Tuning the volume per atom of HfSn3S8 (C2/m) by biaxial strain in the (100) plane

Target: a volume per atom of 22.70 Å³ for HfSn3S8 (C2/m), within 0.02 Å³. Variable: biaxial strain in the (100) plane. Method: PBE+D3(BJ) in VASP 6.6.1. The calculations can be done at 0, +0.5, +1 and +1.5 % and at no other setting.

The search begins at +1.5 %, with a result of 22.83 Å³. Because stretching a crystal usually gives it more volume and the current value is too high, the next setting to try is +0.5 %. This yields 22.57 Å³. The last two runs define a straight line. It hits the target near +1.00 %. The run at +1 %, the nearest setting, gives 22.71 Å³. This lies within the tolerance. The search ends.